# Finding the share of Se replaced by S that gives CsYHgSe3 (Cmcm) a target mean nearest-neighbour distance

We search for the share of Se replaced by S that sets the mean nearest-neighbour distance of CsYHgSe3 (Cmcm) to 2.8739 Å within 0.0060 Å. Each run uses MACE-MPA-0 in MACE. Calculations are available only at 0, 16.7, 50, 83.3 and 100 %.

At 83.3 %, the first calculation yields 2.7598 Å. This is below the target. We probe a second setting, 100 %, to find the trend. The result is 2.7527 Å. The previous step increased the distance to the target. We therefore try 50 % on the other side. The result is 2.7934 Å. The change moved toward the target but fell short. The next run goes further, to 16.7 %. This yields 2.8407 Å. The last step approached the target without reaching it. We push on to 0 % and obtain 2.8748 Å. With this result inside the tolerance, the search stops.

The table below gives every run in chronological order.

```
share replaced (%)  mean nearest-neighbour distance (Å)
83.3                                             2.7598
100                                              2.7527
50                                               2.7934
16.7                                             2.8407
0                                                2.8748
```